### Tuning the volume per atom of Zr2HfO6 (C2) through the strain along [100] under uniaxial stress

To find the strain along [100] under uniaxial stress at which Zr2HfO6 (C2) attains a volume per atom of 25.063 Å³, within 0.020 Å³, we performed a series of PET-OMat-S calculations with UPET. Since runs are possible only at -2.4, -1.2, 0, +1.2 and +2.4 %, the answer is restricted to these values.

Starting at 0 %, we obtain 25.389 Å³. It is known that stretching a crystal usually gives it more volume. As the current result was too high, this pointed to -2.4 % as the next setting, and the run there gave 25.055 Å³. This is close enough to the target of 25.063 Å³ to fall within the tolerance, which ended the search. If one interpolates between the runs, the target of exactly 25.063 Å³ is reached near -2.34 %.